# Finding the biaxial strain in the (0001) plane that gives ZrW3Se4S4 (P-6m2) a target density of states near the Fermi level

I wanted to find the biaxial strain in the (0001) plane at which the density of states near the Fermi level of ZrW3Se4S4 (P-6m2) reaches 0.191 states/eV per atom, within 0.005 states/eV per atom, using PBEsol calculations in GPAW. The crystal structures were relaxed beforehand with PBE+D3(BJ). My runs are restricted to a fixed set of settings, namely -2.4, -1.2, 0, +1.2 and +2.4 %.

At 0 %, the first result was 0.236 states/eV per atom. The value is above the target. To find the direction, I tried -1.2 %, which gave 0.262 states/eV per atom. From a straight line through the last two runs I expected the target near +2.1 %. The run at +2.4 %, the nearest setting, gave 0.189 states/eV per atom. The result lies within the tolerance of the target, so no further runs are needed.

All of the runs above are summarized in the following table, in chronological order.

| strain (%) | DOS within 0.4 eV of the Fermi level (states/eV per atom) |
|---|---|
| 0 | 0.236 |
| -1.2 | 0.262 |
| 2.4 | 0.189 |